This search looks for the biaxial strain in the (001) plane at which LiBr (rock salt) has a density of 3.338 g/cm³, within 0.005 g/cm³. Each run uses SevenNet-0 in SevenNet. Runs are available only at -1, 0, +1 and +2 %.

At 0 %, the first run gives 3.409 g/cm³. The last result was too high. The next setting was chosen on the side indicated by a known effect. That effect is that stretching a crystal usually lowers its density. With +1 %, the value is 3.374 g/cm³. The last two runs, joined by a straight line, point to about +2.0 %. The next run is at +2 %, the nearest setting. It gives 3.338 g/cm³. This value lies close enough to the target of 3.338 g/cm³. The search is complete.

The following table gives every run from the text above. The rows follow the order of the runs.

```
strain (%),density (g/cm³)
0,3.409
1,3.374
2,3.338
```